### Choice of a crystal with a prescribed electron affinity from films with (010) faces

This section looks among 12 films with (010) faces for one whose electron affinity lies within 0.050 eV of 3.838 eV. Each candidate was calculated in turn with PBE in VASP. Earlier calculations give the band gap for every candidate, as shown below.

```
candidate        crystal structure    film  band gap (eV)
AlGa3As2P2(010)                 Cm   8.0 Å          1.207
TlAgSe(010)                   Pnma   9.4 Å          1.278
CuAsS(010)                    Pnma   5.7 Å          0.950
ZrTiO4(010)               P2_12_12   7.7 Å          2.597
InCuSeS(010)                    Cc   8.1 Å          0.649
Al4As3P(010)                    Cm   4.0 Å          2.007
GaInS3(010)                     Cm   5.8 Å          1.915
GeSnTeS(010)                    Cm   8.4 Å          0.847
Ag4GeCS6(010)                   Cm  17.7 Å          0.836
BaGa2As2(010)               P2_1/c  20.2 Å          0.625
CuSbSe2(010)                  Pnma  10.1 Å          0.544
TiSiO4(010)                   Cmmm   9.6 Å          0.580
```

Among films with (010) faces, a larger band gap has mostly gone with a smaller electron affinity in earlier results. This guided the choice of candidates.

1. A first calculation for CuSbSe2(010) gave 4.401 eV.
2. The value was too high. GeSnTeS(010) has a larger band gap (0.847 eV) and gave 3.887 eV.

Its value matches the target of 3.838 eV within the tolerance, so this is the crystal I was looking for.